This entry determines the share of As replaced by P at which AlAs (rock salt) attains a density of 4.19 g/cm³, within a tolerance of 0.08 g/cm³. The calculations use PBE and were run in GPAW. The available settings are restricted to 0, 25, 50, 75 and 100 %, and no intermediate values can be computed.

At 100 %, the starting point, the result is 2.94 g/cm³. A value that is too low at the extreme setting used first confines the search to one side. Accordingly, the next run is made at 50 % and gives 3.79 g/cm³.

A linear estimate from the last two results places the target near 26 %. The run is therefore made at 25 %, the closest setting available, and yields 4.16 g/cm³. This value lies within the tolerance, so no further runs are needed.